## Selection of a crystal by band gap from crystals that contain arsenic

The task was to identify which of 9 crystals that contain arsenic has a band gap of 0.353 eV within 0.030 eV. The band gap was computed successively for individual candidates with revTPSS in VASP. Prior to these calculations, the geometries were relaxed with PBEsol. The mean atomic mass of each candidate is already known and is listed below.

```
candidate         mean atomic mass (u)
PdPtSbAs (P3m1)                 124.55
Ga5As4P (R3m)                    67.93
In2AsP (P3m1)                    83.88
GaIn2As3 (I-4m2)                 87.35
MnAs (NiAs type)                 64.93
AlAs (Pa-3)                      50.95
AlGaInAs3 (P1)                   72.72
SrCd2As2 (P-3m1)                 92.46
Al3SbAs2 (Imm2)                  58.76
```

Earlier results establish a tendency within crystals that contain arsenic: those with a higher mean atomic mass mostly have a smaller band gap. The candidates were chosen with this in mind.

The calculation for Al3SbAs2, taken first, gives 1.054 eV. The value lies above the target. The next candidate, SrCd2As2, has a higher mean atomic mass of 92.46 u and gives 0.363 eV. With the tolerance met, this crystal is identified as the one sought.